Progress on adjusting pressure to bring the volume per atom of TaNb2VO10 (Pm) to a target value

For TaNb2VO10 (Pm), the task is to tune the pressure until the volume per atom is 12.6 Å³, within 0.1 Å³. Each setting is calculated with PET-MAD-S 1.6 in UPET 0.3.1. Only the settings 0, 4, 8 and 12 GPa are available for runs.

The search begins at 0 GPa, with a result of 13.5 Å³. Our current value was too high. Physics helps here: pressure lowers the volume per atom. That fixes the side of the next setting, 8 GPa, and the run there gave 12.9 Å³. Drawing a straight line through the last two results puts the target at roughly 12.0 GPa. The next run was therefore at 12 GPa, the nearest available setting, and gives 12.6 Å³. This lies close enough to the target value of 12.6 Å³, so no further runs are needed.